The task: among 12 crystals of space group P3m1 that contain sulfur, find a crystal with a band gap of 0.779 eV, within 0.050 eV. FLEUR with revPBE calculates one candidate after another. We use crystal structures that PBE relaxed beforehand.

The known mean atomic mass of all candidates appears in the following table.

```
candidate   mean atomic mass (u)
Zn3HgSe2S2                  77.3
Zn2CdHgS4                   71.5
MgZn3Se2S2                  55.3
ZnHgSeS                     94.3
CdHgS2                      94.3
ZnCdSeS                     72.2
Cd2HgSeS2                   94.8
Hg4TeSeS2                  134.1
CdZnS2                      60.5
Ca2CdHgS4                   65.2
Ge3TeSeS                    76.1
ZnSnSeS                     73.8
```

The choice follows a trend from earlier results for crystals of space group P3m1 that contain sulfur: those with a higher mean atomic mass mostly have a smaller band gap.

For ZnHgSeS, the first candidate, the calculated band gap is 0.290 eV.

The result lies below the target. We therefore turn to ZnSnSeS, whose mean atomic mass of 73.8 u is lower, and obtain 0.731 eV.

That matches the target of 0.779 eV, and the search stops after two runs.